Band gap of ZrHf2Se5S (P3m1) as a function of biaxial strain in the (0001) plane

For ZrHf2Se5S (P3m1), the biaxial strain in the (0001) plane is varied until the band gap is within 0.010 eV of 0.795 eV. The runs use HSE06 in VASP 6.6.1. Before the present calculations, each structure was relaxed with PBE+D3(BJ). Only the following settings can be computed: -0.8, 0, +0.8 and +1.6 %.

A first run at 0 % yields 0.931 eV. A second run at +0.8 % is needed to establish the direction, since the first value is too high. It gives 1.014 eV. Fitting a straight line to the last two results puts the target near −1.31 %. The run is made at −0.8 %, the nearest available setting, giving 0.789 eV. This meets the target within the tolerance. The search ends after three runs.